This section describes a search for the biaxial strain in the (001) plane that brings the volume per atom of Ti2SnPb3O9 (Pm) to 13.246 Å³, within a tolerance of 0.030 Å³. All runs used PBEsol in VASP 6.6.1. The setting can take only the values -2, -1, 0, +1 and +2 %, and no other values were available for the calculations.

The first run, at 0 %, gives 12.904 Å³. Our value is too low. We know that stretching a crystal usually gives it more volume, so the next setting to try is +2 %, and it yields 13.227 Å³. This is within the tolerance, so the search is complete.